To pin down the strain along [1-100] under uniaxial stress at which Zr2WMoS8 (P3m1) had a volume per atom of 19.193 Å³, within 0.020 Å³, a series of PBE+D3(BJ) runs was made in VASP 6.6.1. Only a fixed set of settings was available for the simulations: -1.5, -0.75, 0, +0.75 and +1.5 %.

A first calculation at 0 % yielded 19.346 Å³. With the current value too high, the search drew on a basic fact: stretching a crystal usually gives it more volume. Following it, the next run was made at −0.75 % and gave 19.277 Å³. Fitting a straight line to the last two runs gave an estimate of about −1.66 %. The closest available setting was −1.5 %, and it yielded 19.204 Å³. That was close enough to 19.193 Å³, and the search ended after three runs.